To find the strain along [110] under uniaxial stress at which LiZnAs (half-Heusler) has a uniaxial stress of −1.9 GPa (within 0.2 GPa), calculations were run with r2SCAN using VASP 6.6.1. The settings covered by the runs are -2, -1, +1 and +2 %. No other settings can be checked with this data.

The first run, at −2 %, gives −2.4 GPa.

We know that more stretching needs more tensile stress. With the value so far too low, the next run is placed at −1 %. It gives −1.2 GPa. The search ends without a match. Of the available settings, −2 % and −1 % are neighbours, and their results fall on either side of −1.9 GPa. Neither lies within the tolerance. The nearer one is −2 %, at −2.4 GPa. Interpolating linearly between them gives about −1.6 % for the target.